Target: a band gap of 1.20 eV for Be4TeO7 (F-43m), within 0.01 eV. The setting varied is biaxial strain in the (111) plane, and each run is carried out with PBE in GPAW. The geometries used here were obtained from an earlier relaxation with PBEsol. Only the settings -1.5, -1, -0.5 and 0 % are available for runs in this workflow.

At 0 %, the initial run yields 1.16 eV.

With the first run at the limit of the range giving too low a value, the remaining settings all lie on one side of it. Of these, −0.5 % is taken next. The result is 1.20 eV.

As this falls within the tolerance, the search is complete after two runs.